Search among 11 crystals with the half-Heusler structure for a minimum optical phonon frequency of 127 cm⁻¹, within 4 cm⁻¹. Each candidate is calculated separately with PET-OMat-S, using UPET 0.3.1. The table gives the bulk modulus of the candidates, taken from earlier calculations.

```
candidate,bulk modulus (GPa)
LiMgSn,43
CoNiSi,161
CoSiGe,147
AlCoCu,120
CoPdSi,168
CoPtSi,193
BaSrSi,23
ScNiSb,104
LiMgSb,41
MgZnSn,41
TaIrSn,188
```

Earlier results for crystals with the half-Heusler structure show that those with a higher bulk modulus mostly have a higher minimum optical phonon frequency. This guides the choice of the next candidate.

We start with AlCoCu. The result is 209 cm⁻¹.

Too high, so a lower bulk modulus is chosen: BaSrSi, at 23 GPa. Result: 97 cm⁻¹.

Fitting a straight line to the last two results gives a bulk modulus of roughly 49 GPa. Of those left, LiMgSn (43 GPa) is nearest, and its value is 158 cm⁻¹.

Too high. Next is a crystal with a lower bulk modulus, namely LiMgSb (41 GPa), which gives 127 cm⁻¹.

The result is within the tolerance, so this is the crystal that was looked for.